# Thickness of a film with (110) faces as a control on the density of states near the Fermi level of NiPt (P4/mmm)

The task: find the thickness of a film with (110) faces at which NiPt (P4/mmm) has a density of states near the Fermi level of 1.532 states/eV per atom, within 0.008 states/eV per atom. We calculate with PBE in VASP 6.6.1. We restrict the search to 5.8, 7.7, 9.6 and 11.5 Å, since these are the only settings at which a run is possible.

Our first setting is 5.8 Å. It gives 1.689 states/eV per atom. Our first choice is the setting at one end of the range, and the result is too high. Only one side is left to search. We continue with 9.6 Å, which gives 1.548 states/eV per atom.

The value approaches the target but does not reach it. At 11.5 Å, further along, we get 1.529 states/eV per atom. We are now within the tolerance, so no further run is needed. The search takes three runs in total.